Target: a mean nearest-neighbour distance of 2.568 Å for TaAl2W3Mo2 (C2), within 0.002 Å. Parameter: biaxial strain in the (001) plane. Method: r2SCAN in VASP 6.6.1. Calculations are available only at the following settings: -1.5, -1, -0.5 and 0 %.

At 0 %, the calculated value is 2.571 Å. The current result is too high. Since stretching a crystal usually moves its atoms apart, the next run uses -1 %, on the side this indicates. It gives 2.555 Å. The target lies between the results at -1 % and 0 %, so the next run is at -0.5 %, between them. It gives 2.563 Å. No setting satisfies the tolerance. The neighbouring settings -0.5 % and 0 % bracket the target of 2.568 Å, and of these 0 % comes closest, with 2.571 Å. Interpolating linearly between them places 2.568 Å at about -0.19 %.